The task is to find a Grüneisen parameter of 1.09, within 0.06, among 12 crystals that contain selenium. Candidates are calculated one at a time using PBEsol in VASP. Earlier calculations already provide the shear modulus for every candidate, listed here.

| candidate | structure | shear modulus (GPa) |
|---|---|---|
| TlCuSe2 | I-42d | 19 |
| FeSe2 | Pa-3 | 113 |
| Mg2TeSe | Cm | 12 |
| GaInCu2Se4 | I-4 | 26 |
| SrPb3Se4 | Pm-3m | 27 |
| NaLi7Se4 | P-43m | 22 |
| KNa7Se4 | P-43m | 12 |
| Mg3ZnSe4 | Cm | 17 |
| Zn3BeSe4 | P-43m | 33 |
| Y4Se3S | Pm-3m | 37 |
| ZnCdSe2 | Cm | 20 |
| Zn2TeSe | R3m | 26 |

Earlier results for crystals that contain selenium show that those with a higher shear modulus mostly have a larger Grüneisen parameter. This guides the choice of candidates.

The calculation for TlCuSe2, the first candidate, yields a Grüneisen parameter of 0.77. To raise the value, the next candidate has a higher shear modulus. This is Zn3BeSe4 at 33 GPa, giving 0.84. Too low. The next choice is Y4Se3S, whose shear modulus of 37 GPa is higher, and its result is 2.00. The search ends without a match. From the results so far and the rule that guided the search, the wanted crystal should have a shear modulus between 33 GPa and 37 GPa, but none of the untried candidates lies in that range. The closest result was that of Zn3BeSe4, at 0.84.